Finding the share of In replaced by Al that gives In4AsP3 (Amm2) a target density

At what share of In replaced by Al does the density of In4AsP3 (Amm2) come to 2.7 g/cm³, within 0.1 g/cm³? To find out, we ran PBEsol calculations in GPAW at several settings. The calculations can only be carried out at 0, 25, 50, 75 and 100 %, so the answer has to come from among these settings.

Starting from 0 %, the result is 5.0 g/cm³. Since the extreme setting we began with gave a value that was too high, the search could only proceed in one direction. Running 25 % next gave 4.5 g/cm³. The direction is right but the step was too small. Going further to 50 % gives 4.0 g/cm³. The last step went the right way but not far enough, so the next run goes further, to 75 %. It gives 3.4 g/cm³. The change was in the right direction but not large enough, so the next run at 100 % goes further and gives 2.7 g/cm³. The result is within the tolerance, which completes the search after five runs.